**Adjusting the share of In replaced by Al to reach a required lattice parameter a of In2BAs2P (I-4m2)**

A lattice parameter a of 3.6886 Å, within 0.0090 Å, is targeted for In2BAs2P (I-4m2) by varying the share of In replaced by Al. All runs were made in MACE with MACE-MPA-0+D3(BJ). Apart from 0, 25, 50, 75 and 100 %, no settings are accessible to the runs.

The first run, at 0 %, gives 3.8728 Å. 25 % was taken next, giving 3.8147 Å. This follows because the first run, made at an extreme setting, was too high, so only settings on one side were left. From a straight line through the two most recent results, the target should be met near 79 %. The run was made at 75 %, the nearest possible setting, giving 3.7263 Å. A linear estimate from the last two runs puts the target at about 96 %. The closest setting available, 100 %, was used and gives 3.6867 Å. With this, the tolerance is satisfied and the search was stopped.

A summary of all runs, in the order of execution, is given here.

| share replaced (%) | a (Å) |
|---|---|
| 0 | 3.8728 |
| 25 | 3.8147 |
| 75 | 3.7263 |
| 100 | 3.6867 |